### Finding the thickness of a film with (110) faces that gives SnSe (rock salt) a chosen surface energy

PBEsol calculations in GPAW 26.7.0 are used to find the thickness of a film with (110) faces at which the surface energy of SnSe (rock salt) equals 0.426 J/m² to within 0.006 J/m². Runs are available at 6.3, 10.5, 14.7 and 18.9 Å and at no other settings.

The search opens with a run at 14.7 Å, which gives 0.440 J/m². That is above the target. To learn which way to go we need a second point, and at 6.3 Å the result is 0.558 J/m².

The direction was wrong. A run at 18.9 Å, on the other side, yields 0.426 J/m². This is within the tolerance, so the search is complete.

For reference, the runs are listed below in the order in which they were made.

```
thickness (Å)  surface energy (J/m²)
14.7                           0.440
6.3                            0.558
18.9                           0.426
```